**Which of the crystals of space group P3m1 has the wanted mean nearest-neighbour distance?**

The task is to find, among 14 crystals of space group P3m1, one with a mean nearest-neighbour distance of 2.64 Å, within 0.03 Å. Candidates are calculated one after another with PET-OMat-S in UPET 0.3.1. The table gives the known mean atomic mass of every candidate.

```json
[
  {"candidate": "Ti3Al2W3C4", "mean atomic mass (u)": 66.43},
  {"candidate": "CuAgRh", "mean atomic mass (u)": 91.44},
  {"candidate": "LaLuO3", "mean atomic mass (u)": 72.38},
  {"candidate": "Al4B4Sb5As3", "mean atomic mass (u)": 61.55},
  {"candidate": "TiVCN", "mean atomic mass (u)": 31.21},
  {"candidate": "Al3Ga3BiAs5", "mean atomic mass (u)": 72.81},
  {"candidate": "Al3Sb2P", "mean atomic mass (u)": 59.24},
  {"candidate": "InAgSe2", "mean atomic mass (u)": 95.16},
  {"candidate": "AlInB2N4", "mean atomic mass (u)": 27.43},
  {"candidate": "CrFeCN", "mean atomic mass (u)": 33.46},
  {"candidate": "MgZnHg2S4", "mean atomic mass (u)": 77.39},
  {"candidate": "Mg2CdHg3O6", "mean atomic mass (u)": 71.57},
  {"candidate": "Ga3InAs2N2", "mean atomic mass (u)": 62.73},
  {"candidate": "TiMoN", "mean atomic mass (u)": 52.61}
]
```

For crystals of space group P3m1, earlier results suggest that the mean nearest-neighbour distance is mostly larger where the mean atomic mass is higher. We use this as a guide.

We start with MgZnHg2S4, which gives 2.46 Å. Because the last result is too low, the next choice is CuAgRh, a crystal with a higher mean atomic mass (91.44 u). It gives 2.66 Å. With this result inside the tolerance, the search stops here, after two runs.